Using r2SCAN+rVV10 in VASP, I searched for the thickness of a hydrogen-capped film with (110) faces that brings the ionisation energy of SiGe (zinc blende) to 4.74 eV, within 0.03 eV. The structures used here had already been relaxed with r2SCAN. The settings are limited to 3.9, 5.9, 7.9 and 9.8 Å, so any run has to use one of them.

The search began at 3.9 Å, with a result of 5.16 eV. Starting from the extreme setting gave a result above the target, so there was only one direction left to go. I moved to 7.9 Å, and the result was 4.73 eV. Since this lies within the tolerance, no further runs were needed. The search took two runs in total.